### Ge2N2O (Cmc2_1): the thickness of a film with (110) faces required for a given band gap

What thickness of a film with (110) faces brings the band gap of Ge2N2O (Cmc2_1) to 1.956 eV, within 0.006 eV? This was settled by calculations with vdW-DF-cx, using SIESTA. The crystal structures had been relaxed with PBEsol before these calculations were made. The settings at which runs are possible are limited to 4.9, 9.8, 14.8 and 19.7 Å.

The first run, at 19.7 Å, gave 2.057 eV.

Since the first run already used an extreme setting and its value came out too high, the search could only continue in one direction. The next run was made at 9.8 Å, which gave 1.960 eV.

This agrees with the target of 1.956 eV within the tolerance. In total, two runs were made.